The biaxial strain in the (0001) plane at which Cd2TeSe (P3m1) reaches a set volume per atom

The volume per atom of Cd2TeSe (P3m1) depends on the biaxial strain in the (0001) plane. The aim is a value of 33.1 Å³, within 0.1 Å³. The runs use PBE in CP2K. Calculations are available only at -1.5, 0, +1.5 and +3 %.

Run 1 is at +1.5 % and gives 33.7 Å³. A result that is too high calls for a change of setting. The change is chosen because stretching a crystal usually gives it more volume. 0 % is taken next. It yields 33.1 Å³. The tolerance is met. The search took two runs in total.